## Finding the biaxial strain in the (010) plane that gives SiGe (Pmma) the wanted volume per atom

For SiGe (Pmma), I'm looking for the biaxial strain in the (010) plane that gives a volume per atom of 20.6 Å³ ± 0.1 Å³, using Tersoff in LAMMPS. The runs are limited to the following settings: -3, -2, -1 and 0 %.

First run at -3 %: 20.3 Å³. The value so far is too low. Since stretching a crystal usually gives it more volume, the next run goes to -1 %, which gives 21.0 Å³. A straight line through the last two runs reaches the target at about -2.1 %. The nearest available setting is -2 %, which gives 20.6 Å³. That meets the target of 20.6 Å³: -2 % gives 20.6 Å³, after three runs in total.